Search for a given lattice parameter a among crystals of the NiAs type

To find which of 13 crystals of the NiAs type came to a lattice parameter a of 3.78 Å, within 0.04 Å, candidates were calculated singly in UPET with PET-MAD-S 1.6.

The candidates are listed below with their known mean atomic mass.

| candidate | mean atomic mass (u) |
|---|---|
| NiSb | 90.2 |
| AlP | 29.0 |
| PdGe | 89.5 |
| GaP | 50.3 |
| RhSn | 110.8 |
| MoN | 55.0 |
| NbAs | 83.9 |
| CdTe | 120.0 |
| BaO | 76.7 |
| NiS | 45.4 |
| MgTe | 76.0 |
| HfC | 95.3 |
| PdSb | 114.1 |

Among crystals of the NiAs type, a higher mean atomic mass had mostly gone with a larger lattice parameter a in earlier results. The choice was guided by this.

The first candidate was NiSb, whose lattice parameter a came out as 3.93 Å.

A candidate with a lower mean atomic mass was needed because the result was too high. BaO, with 76.7 u, gave 3.79 Å.

As this crystal met the target of 3.78 Å, it was taken as the result of the search.